Our goal is a crystal with an ionisation energy of 4.850 eV, within 0.030 eV, chosen from 13 films that contain gallium. The calculations use PBE+D3(BJ) in SIESTA, and we run them for one candidate at a time. The crystal structures used here were relaxed beforehand with a different method, PBE. Before we begin, it helps to look at the band gap of each candidate. The values come from earlier calculations and are shown below.

<table>
<tr><th>candidate</th><th>crystal structure</th><th>film</th><th>band gap (eV)</th></tr>
<tr><td>Ga2InN3(010)</td><td>Cm</td><td>10.0 Å</td><td>0.884</td></tr>
<tr><td>Ga2In3As3P2(11-20)</td><td>R3m</td><td>8.4 Å</td><td>1.218</td></tr>
<tr><td>Ga5Sb2As3(010)</td><td>Cm</td><td>4.2 Å</td><td>1.349</td></tr>
<tr><td>Ga2TeS2(100)</td><td>I4_1md</td><td>14.5 Å</td><td>1.788</td></tr>
<tr><td>AlGa2Sb2As(010)</td><td>Imm2</td><td>8.6 Å</td><td>0.818</td></tr>
<tr><td>Al2Ga3As5(11-20)</td><td>R3m</td><td>8.1 Å</td><td>1.143</td></tr>
<tr><td>Al3Ga2As5(100)</td><td>I-4m2</td><td>4.1 Å</td><td>1.882</td></tr>
<tr><td>Al2GaAsP2(010)</td><td>Imm2</td><td>11.8 Å</td><td>1.071</td></tr>
<tr><td>Ca4LiGaAs4(010)</td><td>Cm</td><td>4.2 Å</td><td>1.209</td></tr>
<tr><td>GaInAs2(11-20)</td><td>R3m</td><td>10.6 Å</td><td>0.819</td></tr>
<tr><td>GaIn2Sb2As(010)</td><td>Cm</td><td>4.5 Å</td><td>1.281</td></tr>
<tr><td>GaAlSb2(010)</td><td>Pmc2_1</td><td>7.6 Å</td><td>0.807</td></tr>
<tr><td>AlGaCu2O4(11-20)</td><td>P-3m1</td><td>4.4 Å</td><td>0.933</td></tr>
</table>

When we choose among the candidates, a pattern from earlier results helps. In films that contain gallium, those with a larger band gap mostly also have a higher ionisation energy. We begin the search with Ga2In3As3P2(11-20). The result is 5.020 eV. To bring the value down, a crystal with a smaller band gap is needed. Al2GaAsP2(010), with a band gap of 1.071 eV, gives 5.203 eV. The result for Al2GaAsP2(010) does not follow the rule of thumb and moves away from the target. So we should not rely on the band gap alone. The search continues. Since the value exceeds the target, the next candidate should have a smaller band gap. The calculation for AlGa2Sb2As(010), whose band gap is 0.818 eV, gives 4.555 eV. A straight line through the last two results puts the target at a band gap of about 0.933 eV. Of the candidates left, AlGaCu2O4(11-20) comes nearest, with 0.933 eV, and it gives 4.839 eV. The calculation for AlGaCu2O4(11-20) gives 4.839 eV, which is close enough to 4.850 eV. We are done after four runs.